## Selecting among films with (11-20) faces by ionisation energy

Which of 11 films with (11-20) faces has an ionisation energy of 5.3 eV, within 0.1 eV? To answer this, the ionisation energy is calculated with HSE06@PBE in GPAW 26.7.0 for one candidate after another. The structures used here come from an earlier relaxation with PBE.

From earlier calculations, the band gap is already known for each candidate. The values are as follows.

| candidate | crystal structure | film | band gap (eV) |
|---|---|---|---|
| GaAlAs2(11-20) | P3m1 | 10.1 Å | 1.94 |
| AlSb(11-20) | wurtzite | 8.8 Å | 1.80 |
| Al2SbAs(11-20) | R3m | 6.3 Å | 0.66 |
| Sr2IBrCl2(11-20) | R3m | 9.6 Å | 4.73 |
| LiNbO3(11-20) | R3c | 7.8 Å | 4.92 |
| LaBiS3(11-20) | P3m1 | 9.2 Å | 2.74 |
| Zn2SeS(11-20) | P3m1 | 5.9 Å | 3.45 |
| Zn2TeSe(11-20) | P3m1 | 6.3 Å | 2.84 |
| LiGaS2(11-20) | R3m | 7.2 Å | 4.03 |
| ZnSiN2(11-20) | P3m1 | 4.6 Å | 2.49 |
| Al2AsP(11-20) | P3m1 | 4.0 Å | 2.86 |

The selection is guided by a trend seen in earlier results for films with (11-20) faces: a larger band gap mostly comes with a higher ionisation energy. The first candidate is Al2AsP(11-20), and its ionisation energy comes out at 6.3 eV. This is too high, so the next candidate has a smaller band gap: AlSb(11-20), whose band gap is 1.80 eV. It gives 5.3 eV. This crystal meets the requirement, and the search ends here.